**Searching crystals that contain magnesium for a target band gap**

Search over 15 crystals that contain magnesium for a band gap of 3.5 eV within 0.1 eV. Method: rSCAN in VASP, one candidate per run. The geometries come from an earlier relaxation with PBE.

The table gives the known mean atomic mass for every candidate.

```
candidate	mean atomic mass (u)
MgO (rock salt)	20.2
MgZnO2 (P3m1)	30.4
Mg2ZrTiO6 (P4/mmm)	28.4
Mg2GeSnO6 (R3)	33.6
MgGeO2 (Cmc2_1)	32.2
Mg2Cu3O5 (R3m)	31.9
MgZn3TeSe2S (Pm)	67.3
Mg4Zn3O7 (R3m)	29.0
MgSeO4 (Cmcm)	27.9
Mg4Zn3O7 (R-3m)	29.0
MgNbOs2C4 (P4mm)	68.2
MgZn5Se6 (Cm)	68.8
Mg14SiBi (Amm2)	36.1
Mg2Zn3CdO6 (P3m1)	37.8
MgZnIn4O8 (F-43m)	48.4
```

Guide: for crystals that contain magnesium, earlier results show a smaller band gap mostly where the mean atomic mass is higher.

MgO comes first and yields 5.3 eV. Too high, hence Mg2Zn3CdO6, with mean atomic mass 37.8 u, which is higher. It gives 1.7 eV. The result is too low. MgSeO4, with the lower mean atomic mass of 27.9 u, follows and gives 3.5 eV. This matches 3.5 eV within the tolerance, so this crystal is the one looked for.